Calculations with PBEsol in VASP 6.6.1 are used to determine the pressure at which Ti7C2N5 (C2/m) has a lattice parameter b of 2.980 Å, within 0.002 Å. Because the runs were restricted to 0, 4, 8 and 12 GPa, intermediate settings are not considered here.

For the first run, at 0 GPa, the value obtained is 2.992 Å. As the result is too high and pressure usually shortens the lattice parameters, the search moves to 4 GPa. That run gives 2.979 Å. This lies within the tolerance, and the search ends. By interpolation between the runs, the value of exactly 2.980 Å corresponds to about 3.69 GPa.